# The pressure required for a target lattice parameter a in Co2Ni2RuSi10 (R3m)

At which pressure does Co2Ni2RuSi10 (R3m) attain a lattice parameter a of 3.7695 Å, to within 0.0020 Å? This was determined from PBEsol calculations performed with VASP 6.6.1. Calculations are available only at the following settings: 0, 1.5, 3 and 4.5 GPa.

The first setting, 0 GPa, gives a value of 3.7808 Å. Because pressure usually shortens the lattice parameters, a value that is too high indicates on which side the target lies. The next run was therefore made at 3 GPa and yielded 3.7603 Å. A straight line through the last two runs reaches the target at about 1.7 GPa. The nearest available setting, 1.5 GPa, gives 3.7703 Å. This lies within the tolerance of the target value, and the search therefore stops here.